The density of 12 crystals of three elements is calculated one by one with PBEsol in VASP until one comes to 3.8 g/cm³ within 0.3 g/cm³. For every candidate the mean atomic mass is available beforehand:

```
candidate  structure  mean atomic mass (u)
InCuAu2         P3m1                 143.1
YCdPt           I4mm                 132.1
YGaP2           P3m1                  55.1
InNiAg      P6_3/mmc                  93.8
K2Sn2Se5        C2/c                  78.9
Mg4H5F3         Imm2                  13.3
Al2CuPt         P3m1                  78.1
Li2CuP          Cmcm                  27.1
TiMoP2          Imm2                  51.4
MgAl2O4         Cmcm                  20.3
AlIn3As4       I-42m                  83.9
FeNi2Mo         Pmmm                  67.3
```

The candidates are crystals of three elements. Earlier results for crystals of three elements indicate that a higher mean atomic mass mostly comes with a higher density, and this guides which candidate is tried.

The search begins with YCdPt, whose density comes out at 10.7 g/cm³.

This is too high, so a crystal with a lower mean atomic mass is next: YGaP2, with 55.1 u. It gives 3.6 g/cm³.

This matches the target of 3.8 g/cm³ within the tolerance, so the crystal is the one looked for.